For ZrI4 (P2/c), the strain along [100] under uniaxial stress is sought at which the uniaxial stress equals −0.380 GPa within a tolerance of 0.040 GPa. The calculations use LDA in CP2K 2026.2. At settings other than -2.4, -1.2, +1.2 and +2.4 %, no runs could be done.

The search begins at −1.2 %, where the result is −0.198 GPa. The current result is too high, and more stretching needs more tensile stress. This fixes the side on which the next setting is chosen. At −2.4 % the calculation gives −0.395 GPa. Since this value satisfies the tolerance, the search terminates after two runs.